Which of the crystals that contain molybdenum has the wanted transverse speed of sound

The question is which of 10 crystals that contain molybdenum has a transverse speed of sound of 2.3 km/s, within 0.1 km/s. The transverse speed of sound is calculated with PBEsol in the unnamed plane-wave code, one candidate at a time.

Already known for all of them, the mean atomic mass is shown in the following table.

```json
[
  {"candidate": "W3MoN4", "structure": "P-6m2", "mean atomic mass (u)": 87.9},
  {"candidate": "WMoGe", "structure": "R3m", "mean atomic mass (u)": 117.5},
  {"candidate": "V6Mo", "structure": "R-3", "mean atomic mass (u)": 57.4},
  {"candidate": "ZrNbMo2", "structure": "Heusler", "mean atomic mass (u)": 94.0},
  {"candidate": "MoC", "structure": "NiAs type", "mean atomic mass (u)": 54.0},
  {"candidate": "Al3Ru4Mo", "structure": "I4/mmm", "mean atomic mass (u)": 72.6},
  {"candidate": "WMoSiN", "structure": "Pmm2", "mean atomic mass (u)": 80.5},
  {"candidate": "Ti2TaMoSi4", "structure": "Pmm2", "mean atomic mass (u)": 60.6},
  {"candidate": "TiCu2Mo", "structure": "Pmmm", "mean atomic mass (u)": 67.7},
  {"candidate": "ZrNbMoC2", "structure": "R3m", "mean atomic mass (u)": 60.8}
]
```

For crystals that contain molybdenum, earlier calculations indicate that where the mean atomic mass is higher, the transverse speed of sound is mostly lower. This trend steers the search.

Starting with V6Mo, the calculation gives 2.7 km/s. That is too high, so a crystal with a higher mean atomic mass is chosen next: TiCu2Mo, whose mean atomic mass is 67.7 u. It gives 2.7 km/s. To bring the result down, a crystal with a higher mean atomic mass is needed, and Al3Ru4Mo, with a mean atomic mass of 72.6 u, gives 3.7 km/s. The rule of thumb fails for Al3Ru4Mo, whose result lies further from the target than before. Evidently the mean atomic mass is not the only factor, and the search proceeds. Since the result lies above the target, the next candidate should have a higher mean atomic mass. The crystal ZrNbMo2, with 94.0 u, gives 2.2 km/s. This result lies within the tolerance, and the crystal is the one sought.